### The volume per atom of BaTiO3 (P4mm) as the biaxial strain in the (001) plane is varied

We sought the biaxial strain in the (001) plane at which the volume per atom of BaTiO3 (P4mm) reaches 12.82 Å³, within 0.01 Å³. The volume per atom was calculated with PBEsol in VASP. Only -1.5, -0.75, 0, +0.75 and +1.5 % are available as settings for the runs.

At 0 %, the result is 12.66 Å³. The current result is too low. Because stretching a crystal usually gives it more volume, the search moved to +0.75 %, which gave 12.73 Å³. The linear estimate is +1.71 %. The nearest setting we can use is +1.5 %. It gives 12.82 Å³. The result is close enough to 12.82 Å³, so no further runs were needed.